At which thickness of a film with (11-20) faces does the ionisation energy of CdS (NiAs type) come to 6.15 eV, within 0.02 eV? This is answered with calculations in GPAW, using PBE. The only settings that can be computed are 3.8, 7.6, 11.5 and 15.3 Å.

The first run is at 15.3 Å. It gives 6.00 eV.

The first run was made at a setting at one end of the range, and its value was too low, so only settings on one side remain. The next run therefore uses 7.6 Å, which gives 6.23 eV.

The target lies between the results at 7.6 Å and 15.3 Å. The next run is therefore at 11.5 Å, which lies between them. It gives 6.15 eV.

This value is close enough to 6.15 eV. The search ends after three runs.